The task is to find which of 16 bismuth-doped crystals has a substitution energy of 3.2 eV, within 0.2 eV. For this, the substitution energy of one candidate after another is calculated with PET-MAD-S 1.6, using UPET. Earlier calculations have provided the change in volume per atom of all candidates. They are collected in the following table.

```
candidate     crystal structure                                                                 defect  change in volume (%)
SnTe                  rock salt                                             Bi-doped, cell of 32 atoms                -0.420
GePbO4                     Cmmm                                             Bi-doped, cell of 24 atoms                 0.420
TiNb2MoN4                 P-6m2                                             Bi-doped, cell of 32 atoms                 3.445
SiGe2Sn                    P3m1                                             Bi-doped, cell of 36 atoms                 1.012
Mg3Zn2O5                   R-3m                                             Bi-doped, cell of 70 atoms                 2.649
MgZn3O4                    P3m1                                             Bi-doped, cell of 32 atoms                 3.800
Mg3TeC                    Pm-3m                                             Bi-doped, cell of 40 atoms                -0.079
Si5Ge2C3                     Cm                                             Bi-doped, cell of 30 atoms                 4.186
Ni3Pd3Si2Ge                 P-6                                             Bi-doped, cell of 27 atoms                 4.635
AuPtSn4                    R-3m                                             Bi-doped, cell of 24 atoms                 1.145
Mg2MoN2Cl                 P-6m2                                             Bi-doped, cell of 24 atoms                 6.784
Co2CuS4                  spinel                                             Bi-doped, cell of 28 atoms                 5.896
Sn4Pb2Te3Se3               P2/m                                             Bi-doped, cell of 24 atoms                 0.124
Sn2Pb3Se3S2                  Cm                                             Bi-doped, cell of 30 atoms                 1.298
PtTeSe                     P3m1                                             Bi-doped, cell of 27 atoms                 1.585
HfSiC2                   Cmc2_1  Bi-doped, +1.5% biaxial strain in the (10-10) plane, cell of 32 atoms                 2.069
```

The choice of candidates can be guided by earlier results for bismuth-doped crystals. In those, the substitution energy was mostly higher when the change in volume per atom was larger.

First, Bi-doped SiGe2Sn is calculated, and a value of 0.8 eV is found. A larger change in volume per atom should bring the value up, so Bi-doped MgZn3O4 is chosen, with 3.800 %. Its result is 5.8 eV. From the last two results, a straight line suggests a change in volume per atom of about 2.350 %. The candidate closest to this is Bi-doped HfSiC2, with 2.069 %, and a value of 3.1 eV is found. This crystal is therefore the one that was looked for, and the search is complete.